CdF2 (fluorite): band gap against biaxial strain in the (001) plane

We search for the biaxial strain in the (001) plane that brings the band gap of CdF2 (fluorite) to 2.883 eV. The tolerance is 0.008 eV. All runs use PBE in SIESTA. We can run at 0, +0.75, +1.5 and +2.25 %. No other settings are possible.

The first run, at 0 %, gives 2.993 eV. The first run sat at the edge of the available settings. Its value came out too high. All remaining candidates lie on one side, and +0.75 % is next. It yields 2.944 eV. A straight line through the last two runs reaches the target at about +1.68 %. The nearest available setting is +1.5 %. It gives 2.888 eV. This is within the tolerance of the target, 2.883 eV. The search ends here, after three runs.

Here are the runs described above, listed in the order made.

```
strain (%)	band gap (eV)
0	2.993
0.75	2.944
1.5	2.888
```